We searched 11 crystals that contain magnesium for one with a minimum direct gap of 6.8 eV, within 0.2 eV. Each candidate was calculated in turn with DD-RSH-CAM in the unnamed plane-wave code. Structural relaxation had been done with r2SCAN before these calculations. For each candidate, the table gives the known mean atomic mass.

| candidate | mean atomic mass (u) |
|---|---|
| MgHfO3 (R-3) | 50.2 |
| MgSiAs2 (I-42d) | 50.6 |
| MgCdSe2 (I-42d) | 73.7 |
| MgCdO2 (I-42d) | 42.2 |
| MgZrN2 (P3m1) | 35.9 |
| MgCdS2 (I-42d) | 50.2 |
| MgCdTe2 (I-42d) | 98.0 |
| MgZn3SeS3 (R3m) | 49.4 |
| SrMg2O3 (Immm) | 30.7 |
| MgTi2PbO6 (Pmm2) | 42.3 |
| MgGeO3 (Cmcm) | 29.0 |

Earlier results for crystals that contain magnesium show that those with a higher mean atomic mass mostly have a smaller minimum direct gap. We used this to guide the choice. The first candidate is MgSiAs2. Its minimum direct gap is 1.9 eV. To raise the result, we chose SrMg2O3, whose mean atomic mass is lower (30.7 u). This gives 6.8 eV. This crystal meets the target of 6.8 eV, and the search ends.